The aim is to find the biaxial strain in the (001) plane at which the in-plane stress of Si3GeO8 (Cmmm) reaches 7.055 GPa, within 0.800 GPa. This is determined by calculations with PET-OMAD-S+D3(BJ) in UPET. Calculations are available only at the following settings: -1.6, -0.8, +0.8 and +1.6 %.

A first calculation at −1.6 % gives −8.717 GPa. It is known that more stretching needs more tensile stress. As the value was too low, the search moved to −0.8 %, and the result was −4.115 GPa. A linear estimate based on the last two runs points to about +1.14 %, and the nearest available setting, +0.8 %, yields 3.763 GPa. The linear estimate from the last two runs is about +1.47 %. The run is made at +1.6 %, the nearest available setting, and gives 7.187 GPa. The result agrees with the target of 7.055 GPa within the tolerance, so no further runs were made.